# Searching among crystals that contain aluminium for a target band gap

This section seeks, among 15 crystals that contain aluminium, one whose band gap is 2.69 eV within 0.10 eV. Each candidate is calculated in turn with PBEsol in Quantum ESPRESSO. Listed in the following table is the formation energy of each candidate, as obtained in earlier calculations.

```
candidate    structure  formation energy (eV/atom)
LaAl2Ga5O12         R3                       -2.34
Al7Sb4P3           R3m                       -0.24
NaLiAl2O4         C2/m                       -2.67
AlGa2In3N6        Amm2                       -0.10
Al4GaP5            I-4                       -0.54
Sc4AlRu3         Im-3m                       -0.50
TaAl2Pt         Pmc2_1                       -0.46
Sc4AlInN6           Pm                       -1.53
Al3In2As4N         R3m                       -0.22
AlGaInN3          C2/m                       -0.37
TiNbAl2           Pmmm                       -0.37
Sc6TiAlN8        Fm-3m                       -1.94
ScAlGa3InN6         R3                       -0.81
Al2InBN4            Cm                       -0.78
AlGaBiAs          P3m1                       -0.08
```

For crystals that contain aluminium, earlier results indicate that a higher formation energy usually comes with a smaller band gap. The search uses this as a guide.

With Al3In2As4N as the first candidate, the result is 0.00 eV. To bring the value up, the next candidate is Sc4AlInN6, whose formation energy is lower at -1.53 eV/atom. The result is 0.84 eV. Next comes NaLiAl2O4, chosen for its lower formation energy of -2.67 eV/atom because the last result was too low, and it yields 5.51 eV. From a straight line through the last two points, a formation energy of about -1.98 eV/atom should meet the target. The nearest candidate left is Sc6TiAlN8, at -1.94 eV/atom, giving 0.00 eV. Linear estimation from the last two results gives a formation energy of about -2.30 eV/atom. Of the remaining crystals, LaAl2Ga5O12, at -2.34 eV/atom, lies nearest, and it yields 2.63 eV. The tolerance is satisfied, which identifies this crystal as the one the search was looking for.